The aim was to identify, among 10 crystals of three elements, a crystal whose maximum zone-centre phonon frequency without LO shift equals 388.16 cm⁻¹ to within 20.00 cm⁻¹. Calculations at the PET-OMat-S level were run with UPET for one candidate at a time. Values of volume per atom from earlier calculations are collected below for all candidates.

```
candidate  structure  volume per atom (Å³)
Ta2VN3           P-6                 10.84
GeSn5N8           Pm                 16.14
GaInBi2         P3m1                 37.17
Zr2Ga6C        Fm-3m                 16.62
LuTlSe2         R-3m                 28.46
AuIrGe2       Pmn2_1                 17.37
CuGeP2         I-42d                 19.09
GaIn3N4          R3m                 15.02
CoNi8Pt3        Pmmm                 12.12
CaTi2S4         Imma                 21.49
```

Among crystals of three elements, a larger volume per atom has mostly been found together with a lower maximum zone-centre phonon frequency without LO shift in earlier results. The choice of the next candidate is guided by this.

1. GeSn5N8 was calculated first, yielding a maximum zone-centre phonon frequency without LO shift of 777.45 cm⁻¹.
2. The value exceeds the target. Accordingly, LuTlSe2, whose volume per atom is larger at 28.46 Å³, was calculated next and yielded 158.99 cm⁻¹.
3. A linear estimate from the last two results indicated a volume per atom of about 23.89 Å³. The nearest remaining candidate, CaTi2S4 (21.49 Å³), yielded 384.90 cm⁻¹.

This crystal meets the tolerance and is recorded as the result of the search, which required three runs.